Target: a minimum direct gap of 1.55 eV for HfSn2S6 (C2/m), within 0.02 eV. Calculations with HSE06@PBE in GPAW 26.7.0 search over pressure. The geometries come from an earlier relaxation with PBE+D3(BJ). Runs can be made at 0, 1.5, 3, 4.5 and 6 GPa and at no other settings.

At 6 GPa, the result is 1.43 eV.

The first run sat at the edge of the settings and fell short. Only one side is left to try. 3 GPa comes next and yields 1.54 eV. The result lies within tolerance, and the search is complete after two runs.